This section identifies which of 12 crystals of space group Cm has a maximum atomic spin moment of 1.686 μB, within 0.100 μB. The maximum atomic spin moment is calculated for one candidate at a time with PBEsol in Quantum ESPRESSO.

Earlier calculations give the mean nearest-neighbour distance of each candidate, as listed in the following table.

```
candidate  mean nearest-neighbour distance (Å)
CoNiRu                                    2.49
TiMn2MoO7                                 1.85
Mn3InAuO8                                 1.92
Mn3TlAuO8                                 1.92
MnHgTe2                                   2.71
Ti3VO8                                    1.83
MnCdTe2                                   2.71
AlCo                                      2.42
MnCdSe2                                   2.52
CdCoSe2                                   2.40
MnZnTe2                                   2.63
NaTiV2O6                                  1.96
```

Earlier calculations on crystals of space group Cm indicate that mean nearest-neighbour distance and maximum atomic spin moment mostly rise together: a larger mean nearest-neighbour distance usually accompanies a larger maximum atomic spin moment. The candidates are chosen accordingly.

Calculated first, MnCdTe2 has a maximum atomic spin moment of 4.117 μB. The value lies above the target. The search therefore moves to NaTiV2O6, with a smaller mean nearest-neighbour distance of 1.96 Å, and obtains 1.131 μB. Since the result is too low, CdCoSe2 is chosen next for its larger mean nearest-neighbour distance (2.40 Å). Its calculation yields 1.858 μB. The search ended without a match. The results so far and the rule that guided the search place the wanted crystal at a mean nearest-neighbour distance between 1.96 Å and 2.40 Å, but none of the untried candidates lies in that range. The closest result was that of CdCoSe2, at 1.858 μB.